# Finding the strain along [110] under uniaxial stress that gives CdPbF4 (P4/mmm) the wanted band gap

This search concerns CdPbF4 (P4/mmm). We want the strain along [110] under uniaxial stress at which its band gap is 2.85 eV, within 0.01 eV. All runs use PBE in CP2K 2026.2. Only the settings -1.5, 0, +1.5 and +3 % can be used for the runs.

We start at +3 %. The result is 2.74 eV. Our first run took an end setting. The value came out too low. So we can only move in one direction. We try 0 % and get 2.82 eV. A straight line through the last two runs reaches the target at about -1.1 %. The nearest available setting is -1.5 %. It gives 2.86 eV. That meets the target of 2.85 eV. No more runs are needed.

The next table shows every run described above, in order.

```
strain (%),band gap (eV)
3,2.74
0,2.82
-1.5,2.86
```